A target longitudinal speed of sound among crystals of three elements

Target: a longitudinal speed of sound of 6.725 km/s, give or take 0.100 km/s. Candidates: 10 crystals of three elements. Method: PBEsol in VASP 6.6.1, one crystal per run.

Earlier calculations give the mean nearest-neighbour distance for each candidate, as follows.

| candidate | structure | mean nearest-neighbour distance (Å) |
|---|---|---|
| TiIr2W | P4/mmm | 2.7254 |
| In2SeS | Pmn2_1 | 2.5809 |
| LuOs2Si2 | I4/mmm | 2.5285 |
| Zr2NiPt | Amm2 | 2.6964 |
| WMoSi4 | Cmme | 2.5895 |
| MgSO4 | Cmcm | 1.5670 |
| InCuAu2 | I4/mmm | 2.8248 |
| GaIn2P3 | I-4m2 | 2.4600 |
| ScPb3Se4 | Pm-3m | 2.9842 |
| InCuAg2 | P3m1 | 2.7385 |

For crystals of three elements, earlier results point one way: a larger mean nearest-neighbour distance mostly comes with a lower longitudinal speed of sound. The choice of candidate follows this. ScPb3Se4 first. Its longitudinal speed of sound is 3.433 km/s. Below target. Next is GaIn2P3, with a smaller mean nearest-neighbour distance of 2.4600 Å. Result: 5.121 km/s. Too low. So next a crystal with a smaller mean nearest-neighbour distance: MgSO4, whose mean nearest-neighbour distance is 1.5670 Å. It gives 6.879 km/s. So this is where the search stops. Going by the results so far and the rule we used to pick candidates, the crystal we want should have a mean nearest-neighbour distance between 1.5670 Å and 2.4600 Å. None of the untried candidates falls in that range. The closest we got was MgSO4's, at 6.879 km/s.